For GeSb2Se4 (I-4m2), we ask which pressure gives a lattice parameter a of 5.600 Å, with a tolerance of 0.002 Å, and answer it with PBEsol runs in GPAW 26.7.0. Runs can be performed at 0, 0.5, 1 and 1.5 GPa, but not at any intermediate setting.

The first calculation, at 0 GPa, yields 5.641 Å. So far the value is too high. We know that pressure usually shortens the lattice parameters, so the search continues with 0.5 GPa and obtains 5.627 Å. A linear estimate from the last two results points to about 1.46 GPa, so we run at 1.5 GPa and obtain 5.600 Å. This is within the tolerance, so the search ends here after three runs.